The runs below seek the strain along [001] under uniaxial stress at which WP2 (C2/m) has a density of 9.20 g/cm³, within 0.01 g/cm³. All of them were carried out with PBE in VASP. Calculations in this data set can be run only at -2.4, -1.2, 0, +1.2 and +2.4 %, and no intermediate settings are available.

The initial run is made at 0 % and gives 9.16 g/cm³.

The value so far was too low, and since stretching a crystal usually lowers its density, the search moved to −2.4 %, which gave 9.24 g/cm³.

According to a linear estimate based on the last two runs, the target is reached at about −1.2 %. The nearest available setting is −1.2 %, where the result is 9.20 g/cm³.

This is within the tolerance of the target, so the search ended here after three runs.